# Pressure needed for a chosen lattice parameter c in NaYS2 (R-3m)

The aim here is to find the pressure at which NaYS2 (R-3m) has a lattice parameter c of 19.6846 Å, to within 0.0200 Å. The runs were done with PET-OMAD-S in UPET. Calculations are available only at the following settings: 0, 0.5, 1 and 2 GPa.

A first calculation at 0 GPa yields 19.7679 Å. The value so far is too high. Since pressure usually shortens the lattice parameters, the next setting to try is 1 GPa, which gives 19.6173 Å.

From the last two runs, a linear estimate places the target at about 0.55 GPa. At 0.5 GPa, the closest available setting, the result is 19.6827 Å. This is within the tolerance of the target, so the search stops here after three runs.